Out of 8 crystals of space group P4/mmm that contain oxygen, we want the one with a shear modulus of 94.1 GPa within 2.0 GPa. The shear modulus comes from MACE-MPA-0 calculations in MACE, done candidate by candidate.

The following table collects the mean nearest-neighbour distance of the candidates from earlier calculations.

| candidate | mean nearest-neighbour distance (Å) |
|---|---|
| WSeO6 | 1.87 |
| Ba2MnNiO6 | 2.14 |
| Ba4Hf5PbO15 | 2.27 |
| BaZrSeO2 | 2.46 |
| LaHf2AgO6 | 2.21 |
| CaTiSO2 | 2.21 |
| Cd2SO | 2.56 |
| AlPb2SbO6 | 2.12 |

For crystals of space group P4/mmm that contain oxygen, earlier results show a shear modulus that is mostly lower where the mean nearest-neighbour distance is larger. We let this guide which candidate to try.

For BaZrSeO2, the first candidate, the shear modulus is 49.3 GPa. Too low. The next candidate is AlPb2SbO6, with a smaller mean nearest-neighbour distance of 2.12 Å, and it gives 88.0 GPa. The result is below the target. We move to a smaller mean nearest-neighbour distance and pick WSeO6 (1.87 Å), which gives 94.8 GPa. This is within the tolerance, so the search ends with this crystal after three runs.